Our goal is a crystal with a minimum direct gap of 0.50 eV, within 0.06 eV, chosen from 13 crystals that contain sulfur. The calculations use r2SCAN+D4 in the unnamed code, and we run them for one candidate at a time. The crystal structures used here were relaxed beforehand with a different method, PBE+D3(BJ). The table below lists the mean atomic mass of each candidate, which is already known:

```json
[
  {"candidate": "GaInSeS", "structure": "P-6m2", "mean atomic mass (u)": 73.89},
  {"candidate": "Sb4Te2SeS3", "structure": "Pm", "mean atomic mass (u)": 91.74},
  {"candidate": "Al8Se7S", "structure": "Cm", "mean atomic mass (u)": 50.04},
  {"candidate": "GaTlSeS", "structure": "P-6m2", "mean atomic mass (u)": 96.28},
  {"candidate": "AsPS3", "structure": "P2_1/c", "mean atomic mass (u)": 40.42},
  {"candidate": "Bi4Te3S3", "structure": "C2/m", "mean atomic mass (u)": 131.49},
  {"candidate": "In8Se7S", "structure": "Cm", "mean atomic mass (u)": 93.96},
  {"candidate": "Ga6Se5S", "structure": "Cm", "mean atomic mass (u)": 70.44},
  {"candidate": "Al6Se5S", "structure": "Cm", "mean atomic mass (u)": 49.07},
  {"candidate": "In6Se5S", "structure": "Cm", "mean atomic mass (u)": 92.99},
  {"candidate": "Ga8Se7S", "structure": "Cm", "mean atomic mass (u)": 71.42},
  {"candidate": "Sb2S3", "structure": "C2/m", "mean atomic mass (u)": 67.94},
  {"candidate": "CdS5", "structure": "Pmn2_1", "mean atomic mass (u)": 45.45}
]
```

Let us use what is already known about crystals that contain sulfur. For these crystals, earlier results show that a higher mean atomic mass mostly comes with a smaller minimum direct gap, and this helps us decide which candidate to try. We begin the search with In6Se5S. The result is 0.79 eV. The result is above the target. Moving to a higher mean atomic mass leads to GaTlSeS, whose mean atomic mass is 96.28 u. The calculation gives 0.46 eV. That is within the tolerance, which means we have found the crystal we wanted.